The target was a volume per atom of 15.5 Å³ for GaAg2 (P-62m), within 0.1 Å³, reached by varying the pressure. The calculations used PBEsol in GPAW. Runs were possible only at 0, 1.5, 3 and 6 GPa.

The search started at 3 GPa, which gave 15.8 Å³. The last value came out too high. As pressure lowers the volume per atom, the appropriate side was clear, and 6 GPa produced 15.5 Å³. This was within the tolerance, and the search for 15.5 Å³ ended after two runs.